Among 11 crystals of three elements, one is sought whose formation energy equals −0.5562 eV/atom, to within 0.0800 eV/atom. Candidates are calculated one after another with PBEsol, using CP2K 2026.2.

Previous calculations have established the mean nearest-neighbour distance of each candidate, and these values are summarized in the table.

| candidate | structure | mean nearest-neighbour distance (Å) |
|---|---|---|
| ZrHfO4 | Pban | 2.05 |
| Hf4ZnPt | C2/m | 2.86 |
| SiGeO4 | Cc | 1.67 |
| Ti3NbSi4 | Pmmm | 2.59 |
| Pd3PtSi4 | R3 | 2.50 |
| Rb4Au7Sn2 | R-3m | 2.95 |
| Cd2SeO | P-4m2 | 2.38 |
| NiAuSn4 | P4/mmm | 2.79 |
| NbFeP | half-Heusler | 2.39 |
| InPO4 | I4_1/amd | 1.67 |
| ZrHfN2 | P-6m2 | 2.26 |

For crystals of three elements, the mean nearest-neighbour distance and the formation energy have been found to rise together in most cases, which informs the selection of the next candidate.

Starting with ZrHfN2, the calculated formation energy amounts to −2.0421 eV/atom. Because this value is below the target, the next calculation concerns Hf4ZnPt, whose mean nearest-neighbour distance is larger, at 2.86 Å. It returns −0.5661 eV/atom. The result matches the target of −0.5562 eV/atom, so this crystal is the one sought, found after two runs.